Which of 9 crystals that contain scandium has an elastic constant C11 of 179.83 GPa, to within 10.00 GPa? To answer this, the elastic constant C11 is calculated candidate by candidate with PET-OMAD-S, using UPET 0.3.1. Values of the mean nearest-neighbour distance from earlier calculations are available for all candidates and are listed below.

| candidate | structure | mean nearest-neighbour distance (Å) |
|---|---|---|
| NaScPd2 | P4/mmm | 2.814 |
| ScNi2Sn | Heusler | 2.673 |
| ScTi6Mo | P-6m2 | 2.851 |
| ScInN2 | I4_1/amd | 2.227 |
| Sc2AlInN4 | R-3m | 2.187 |
| YSc2In2N5 | R3m | 2.289 |
| NaScTeS | R3m | 2.747 |
| ScGaAg2 | Heusler | 2.812 |
| ScAlInN3 | P3m1 | 2.167 |

Since earlier results for crystals that contain scandium show a lower elastic constant C11 mostly accompanying a larger mean nearest-neighbour distance, this relation serves as a guide in the search.

The calculation for NaScTeS, the first candidate, yields 89.50 GPa. Because the last result is too low, we move to ScNi2Sn, whose mean nearest-neighbour distance of 2.673 Å is smaller. The calculation yields 176.88 GPa. That agrees with the target of 179.83 GPa closely enough, so this is the crystal in question, and the search stops.